# Exercise: matching a density of states near the Fermi level within a set of crystals that contain titanium

The task is to find, among 8 crystals that contain titanium, a crystal whose density of states near the Fermi level is 0.82 states/eV per atom within 0.01 states/eV per atom. Each candidate is computed in turn with WC in SIESTA. Before starting, we collect the mean nearest-neighbour distance of each candidate from earlier calculations in a table.

| candidate | structure | mean nearest-neighbour distance (Å) |
|---|---|---|
| Ti5NiSi2B | Amm2 | 2.3803 |
| TiVO4 | Cmmm | 1.9221 |
| Ti3AlC | Pm-3m | 2.2488 |
| KSrTi2O6 | P4/mmm | 2.1096 |
| ZrTi2MoSi4 | Pmmm | 2.5811 |
| TiAs | NiAs type | 2.5934 |
| HfTiCN | R3m | 2.1941 |
| HfTiMoN3 | P3m1 | 2.1603 |

Earlier results for crystals that contain titanium show that those with a larger mean nearest-neighbour distance mostly have a higher density of states near the Fermi level. This guides the choice of the next candidate.

The first candidate is HfTiCN, whose density of states near the Fermi level comes out as 0.30 states/eV per atom. Too low, then. Next is TiAs, whose mean nearest-neighbour distance of 2.5934 Å is larger, and it yields 0.81 states/eV per atom. That result matches the target of 0.82 states/eV per atom, and the search stops after two runs.